# A crystal with a set in-plane Young's modulus, chosen from sheets that contain chlorine

The task is to find, among 13 sheets that contain chlorine, a crystal whose in-plane Young's modulus lies within 3 N/m of 74 N/m. Candidates are calculated one after the other with SevenNet-0 in SevenNet.

Earlier calculations provide the mean nearest-neighbour distance for every candidate, as listed in the table.

| candidate | mean nearest-neighbour distance (Å) |
|---|---|
| BiCl3 | 2.7525 |
| YCl3 | 2.6659 |
| LiClO4 | 1.5591 |
| Hf2BrN2Cl | 2.3627 |
| VCrCl2O2 | 2.1572 |
| ScCl3 | 2.5081 |
| MgCl2 | 2.4710 |
| BiClO | 2.5905 |
| VClO | 2.1716 |
| CrClO | 2.1418 |
| InCl | 2.9071 |
| GaCl3 | 2.3944 |
| VCr3Cl4O4 | 2.1480 |

Since earlier results for sheets that contain chlorine show that those with a larger mean nearest-neighbour distance mostly have a lower in-plane Young's modulus, the mean nearest-neighbour distance of each candidate offered a guide to where its in-plane Young's modulus would lie.

The search starts with MgCl2, which gives an in-plane Young's modulus of 23 N/m.

This is too low, so a crystal with a smaller mean nearest-neighbour distance is next: CrClO, whose mean nearest-neighbour distance is 2.1418 Å. It gives 88 N/m.

A straight line through the last two results puts the target at a mean nearest-neighbour distance of about 2.2127 Å. Of the candidates left, VClO comes nearest (2.1716 Å), and it gives 60 N/m.

This is below the target, and VCr3Cl4O4 is chosen next for its smaller mean nearest-neighbour distance of 2.1480 Å. It yields 71 N/m.

The crystal therefore meets the condition, and no further candidates need to be checked.